**Locating the biaxial strain in the (001) plane at which Ba2HfTiO6 (Fm-3m) reaches a set minimum direct gap**

We search for the biaxial strain in the (001) plane that brings the minimum direct gap of Ba2HfTiO6 (Fm-3m) to 2.351 eV, allowing 0.010 eV, using PBEsol in the unnamed code. Only the settings 0, +0.8, +1.6 and +2.4 % can be computed, and the search is restricted to them.

Starting from 0 %, the calculation returns 2.487 eV.

Run one was made at the edge of the available settings. Its value was too high, which leaves settings on one side only. Setting +1.6 % comes next and gives 2.354 eV.

The result is close enough to 2.351 eV, and no further runs are needed.